One at a time, 12 crystals that contain gallium are calculated with PBEsol in VASP until one shows an effective electron mass of 0.30 mₑ, within 0.02 mₑ. The band gap of each candidate is known from earlier calculations and is listed below.

```
candidate      structure  band gap (eV)
Sc2GaInSi4O14         C2          3.852
Ga5B2N7              R3m          2.461
AlGa4As5             R3m          0.604
Ga4AsP3            I-42m          1.288
ScAl6GaN8             P1          3.602
BaGa2Si2O8           P-3          4.216
Ga2InBiO6             R3          1.558
Ga4InAs4P            I-4          0.477
Al3GaB2P6           P31m          0.822
Sr2GaSbO6         P4/mcc          1.195
LuGa4In3O12           R3          1.869
Li2AlGaSe4            Pc          2.328
```

Among crystals that contain gallium, a larger band gap has mostly gone with a larger effective electron mass in earlier results, and this guides the search.

For Sc2GaInSi4O14, the first candidate, the result is 0.56 mₑ. With the result above the target, Ga2InBiO6 is chosen for its smaller band gap of 1.558 eV. It gives 0.43 mₑ. That is too high, so a crystal with a smaller band gap comes next: Ga4InAs4P, whose band gap is 0.477 eV. It gives 0.03 mₑ. Taking a straight line through the last two results, a band gap of about 1.207 eV should meet the target. This makes Sr2GaSbO6, at 1.195 eV, the next choice, and it gives 0.30 mₑ. Since this is within the tolerance of the target value, this crystal is the one that was looked for, found after four runs.